A crystal with a chosen effective electron mass among crystals that contain rhenium

Which of 8 crystals that contain rhenium has an effective electron mass of 0.7 mₑ, within 0.1 mₑ? The effective electron mass is calculated for one candidate at a time with PBE in GPAW. For each candidate, the band gap is already known from previous calculations:

```json
[
  {"candidate": "AgReO4 (I4_1/a)", "band gap (eV)": 2.47},
  {"candidate": "CsReO4 (I4_1/amd)", "band gap (eV)": 4.36},
  {"candidate": "SrReH9 (P6_3/mmc)", "band gap (eV)": 3.68},
  {"candidate": "NaReO4 (I4_1/a)", "band gap (eV)": 3.79},
  {"candidate": "RbReO4 (I4_1/a)", "band gap (eV)": 4.31},
  {"candidate": "CsReSe4 (I4_1/amd)", "band gap (eV)": 0.58},
  {"candidate": "CaReH9 (P6_3/mmc)", "band gap (eV)": 3.24},
  {"candidate": "BaCaRe2H18 (P-3m1)", "band gap (eV)": 3.54}
]
```

The choice of candidate follows a pattern seen earlier for crystals that contain rhenium. Where the band gap is larger, the effective electron mass is mostly larger as well.

First comes CaReH9, whose effective electron mass is 1.6 mₑ. This is too high, so a crystal with a smaller band gap is next: AgReO4, with 2.47 eV. It gives 1.0 mₑ. The result is above the target. We turn to CsReSe4, whose band gap is smaller at 0.58 eV, and obtain 0.7 mₑ. This result lies within the tolerance, which identifies the crystal being searched for.